This exercise finds the number of layers giving Ge2CO2 (I-4m2) an electron affinity of 5.91 eV, within 0.01 eV. All runs are PBE+D3(BJ) calculations in GPAW 26.7.0. The choice of settings is limited to 1, 2, 3 and 5 layers.

Starting at 3 layers gives 5.95 eV.
Too high, but a single point does not tell the direction. The second run, at 2 layers, gives 5.91 eV.
This meets the target of 5.91 eV within the tolerance, and the search stops.